The aim was to find the biaxial strain in the (010) plane that brings the band gap of BN (Fmm2) to 3.68 eV, within a tolerance of 0.02 eV, on the basis of GFN1-xTB calculations carried out in tblite 0.8.0. Runs can be carried out only at -3, -1.5, 0, +1.5 and +3 %, with no intermediate settings.

We began at -3 %, which yields 4.03 eV. With the first run placed at one end of the range of settings and its result too high, all remaining candidates lie on a single side. Among them, -1.5 % comes next, and it gives 3.91 eV. From a straight line through the last two points, the target should lie at roughly +1.4 %. The run at +1.5 %, the nearest setting available, yields 3.67 eV. Since this is within the tolerance, the search is complete after three runs.